Problem: which of the 10 crystals of four elements has an effective electron mass of 0.229 mₑ, to within 0.020 mₑ? The effective electron mass is calculated with PBEsol in VASP 6.6.1, one candidate at a time. We begin with the band gap of each candidate, known from earlier calculations.

| candidate | band gap (eV) |
|---|---|
| Mg2HfTiO6 (Pmm2) | 2.59 |
| ZrSi2GeO8 (Pm) | 1.53 |
| LaAgW2O8 (C2/m) | 2.79 |
| CaH12Cl2O6 (P321) | 5.07 |
| Ca6Si2SO (C2/m) | 0.57 |
| Zn6CdHgS8 (P3m1) | 0.82 |
| YSc2InN4 (I4/mmm) | 0.60 |
| Rb2BrClO6 (Cm) | 3.90 |
| BaLa2HfO6 (R32) | 2.28 |
| Cs2Mg2SbP (P4mm) | 0.92 |

We are guided by earlier results for crystals of four elements: where the band gap is larger, the effective electron mass is mostly larger as well. Starting with Rb2BrClO6, the calculated effective electron mass is 0.836 mₑ. Too high, so ZrSi2GeO8 is tried next, with its smaller band gap of 1.53 eV. Result: 0.669 mₑ. The result is too high, so a crystal with a smaller band gap comes next: Ca6Si2SO, with a band gap of 0.57 eV. It gives 0.223 mₑ. This crystal therefore meets the requirement, which ends the search.